Of 8 crystals of space group P-4m2, one is sought whose isotopically pure lattice thermal conductivity at 300 K comes to 29.86 W/(m K), within 1.00 W/(m K). Each candidate is calculated in turn with PET-MAD-S 1.6 in UPET. The Debye temperature of each candidate is known from earlier calculations and is listed below.

| candidate | elastic Debye temperature (K) |
|---|---|
| ScInN2 | 417.64 |
| MgZnSe2 | 266.45 |
| MgHgSe2 | 182.50 |
| MgCdSe2 | 217.07 |
| CdZnS2 | 267.59 |
| YGaN2 | 389.09 |
| InBN2 | 612.54 |
| AlInP2 | 369.50 |

The search is guided by a trend seen in earlier results for crystals of space group P-4m2: where the Debye temperature is higher, the isotopically pure lattice thermal conductivity at 300 K is mostly higher as well.

First comes MgHgSe2. Its isotopically pure lattice thermal conductivity at 300 K is 1.58 W/(m K). The value is too low. With a higher Debye temperature of 389.09 K, YGaN2 is next and gives 30.54 W/(m K). This is the crystal that was looked for, and the search stops here.